I looked for one of 14 crystals that contain sulfur with a longitudinal speed of sound of 4.66 km/s within 0.10 km/s, calculating the candidates one by one with PET-OMat-S+D3(BJ) in UPET 0.3.1.

For each candidate, the volume per atom is known from earlier work, and I've listed it below.

| candidate | volume per atom (Å³) |
|---|---|
| Cd3TeSeS (P3m1) | 29.4 |
| Co2SbAsS2 (P2_1) | 15.0 |
| K8SeS3 (Pm-3m) | 33.9 |
| LuVS4 (I4_1/amd) | 22.5 |
| Cd4Te3S (Pmm2) | 32.0 |
| K2Na2H4SeS3 (Cm) | 20.0 |
| SrAlInS4 (Ama2) | 24.1 |
| Cd6Te4SeS (P3) | 31.9 |
| Zn3Cd3Te4S2 (Pm) | 28.1 |
| Zn3CdSeS3 (R3m) | 21.6 |
| YPS4 (I-4) | 22.3 |
| Zn2HgS3 (R3m) | 21.5 |
| K4SeS (P4/mmm) | 34.8 |
| Ga4SeC2S (I-4) | 16.4 |

I chose candidates with one trend in mind: in earlier results for crystals that contain sulfur, those with a larger volume per atom tend to have a lower longitudinal speed of sound. I started with Ga4SeC2S, which came out at 5.98 km/s. Since the result is above the target, I picked SrAlInS4, whose volume per atom is larger, at 24.1 Å³. It came out at 4.42 km/s. Fitting a straight line to the last two results gives a volume per atom of 22.9 Å³ or so for the target. Among the rest, LuVS4 is closest at 22.5 Å³, and its value came to 4.72 km/s. So this is the crystal in question, and the search ended after three runs.